# Crystals that contain oxygen: crystal with a given band gap

Question: which of the 13 crystals that contain oxygen has a band gap of 5.22 eV, within 0.20 eV? The band gap is calculated with GLLB-SC in GPAW, one candidate at a time. All structures were first relaxed with PBEsol. Candidates and their known mean atomic mass:

\begin{tabular}{lr}
\hline
candidate & mean atomic mass (u) \\
\hline
RbAlO2 (Fd-3m) & 36 \\
Si3GeO8 (P-4) & 24 \\
ZrTiPb2O6 (Amm2) & 65 \\
Sc3GaO6 (R3) & 30 \\
AlB2BiO6 (C2) & 35 \\
TaInO4 (I4\_1/amd) & 60 \\
CaHfAl2O6 (R32) & 37 \\
GeSnO4 (P2\_1/c) & 43 \\
Pb2P2O7 (P2\_1/c) & 53 \\
Rb2TeO3 (C2/m) & 58 \\
TiGeO4 (Pmn2\_1) & 31 \\
CsO (P6\_3/mmc) & 74 \\
Zn3P2O8 (P2\_1/c) & 30 \\
\hline
\end{tabular}

Earlier results for crystals that contain oxygen show that those with a higher mean atomic mass mostly have a smaller band gap. This guides the choice among the candidates.

Run 1, Sc3GaO6: 7.54 eV. The result exceeds the target. Next: Pb2P2O7, whose mean atomic mass is higher (53 u). Result: 6.37 eV. Since the last result is too high, the next candidate has a higher mean atomic mass: ZrTiPb2O6, at 65 u, giving 4.46 eV. Estimate (straight line, last two results): mean atomic mass of 60 u. Remaining candidate closest to it: TaInO4, 60 u. Result: 4.96 eV. A straight line through the last two results puts the target at a mean atomic mass of about 57 u. Nearest among those left: Rb2TeO3 (58 u), which gives 6.06 eV. The search stops here with no crystal found for the target of 5.22 eV. By the rule of the search and the results so far, the mean atomic mass must lie between 58 u and 60 u, but every untried candidate lies outside this range. The closest result was that of TaInO4, 4.96 eV. Total: five runs.